BaTi2PbO6 (Amm2): setting the mean nearest-neighbour distance by means of the strain along [001] under uniaxial stress

Which strain along [001] under uniaxial stress brings the mean nearest-neighbour distance of BaTi2PbO6 (Amm2) to 2.0333 Å, within 0.0006 Å, was established by successive MACE-MPA-0 calculations with MACE 0.3.16. Only the settings -1.6, -0.8, 0, +0.8 and +1.6 % can be examined, as the runs are restricted to these values.

The value obtained at +1.6 %, the starting point, is 2.0215 Å. With the first run placed at one end of the range of settings and its result too low, the remaining candidates all lay on one side, and the following run, at 0 %, gave 2.0280 Å. From the last two runs, a linear estimate puts the target at roughly -1.30 %. The closest setting that can be used is -1.6 %, where the value is 2.0334 Å. This lies within the tolerance, and the search ended there.